This entry documents a search for the strain along [110] under uniaxial stress at which Al7NiPt2Ru4 (P4mm) attains a mean nearest-neighbour distance of 2.564 Å (tolerance 0.002 Å), using MACE-MPA-0 in MACE 0.3.16. Calculations are available only at the following settings: -2.4, -1.6, -0.8 and 0 %.

The run at 0 %, the first of the series, gives 2.574 Å.

As stretching a crystal usually moves its atoms apart, and the value obtained so far was too high, the search continued with −1.6 %. The result was 2.553 Å.

On a straight line through the last two results, the target lies at approximately −0.76 %. At −0.8 %, the closest available setting, the value is 2.563 Å.

With this result the target of 2.564 Å is met within the tolerance, and the search ends.